Searching crystals that contain zinc for a wanted value of band gap

The exercise asked which of 13 crystals that contain zinc had a band gap of 0.61 eV, within 0.06 eV. The band gap was calculated with WC in FLEUR MaX-R8.1, one candidate at a time. All crystal structures had been relaxed beforehand with PBEsol. For every candidate, the mean atomic mass had been known beforehand. The table below gave it.

```
candidate      structure  mean atomic mass (u)
ZnNi              P4/mmm                  62.0
LiZnAs      half-Heusler                  49.1
ZnIr           CsCl type                 128.8
MgZn2Se3            P3m1                  65.3
ZnHgS2               R3m                  82.5
MgZnGe2O6             R3                  33.1
ZnAlCdAgS4           I-4                  55.1
Li2ZnCdAs2         P-4m2                  56.9
ZnCdSe2              R3m                  83.9
ZnGeN2              R-3m                  41.5
ZnAu           CsCl type                 131.2
Zn2Au             I4/mmm                 109.2
ZnRh           CsCl type                  84.1
```

Earlier data on crystals that contain zinc showed a higher mean atomic mass mostly paired with a smaller band gap. The next candidate was chosen with this in mind.

The search started with Li2ZnCdAs2. Its band gap was 0.18 eV.

Since the value was below the target, the search moved to a lower mean atomic mass with ZnGeN2, at 41.5 u, which gave 0.74 eV.

The linear estimate from the last two runs was a mean atomic mass of about 45.1 u. Among the crystals left, LiZnAs, at 49.1 u, was nearest, and its calculation gave 0.62 eV.

The result was within the tolerance of the target, which identified this crystal as the one sought.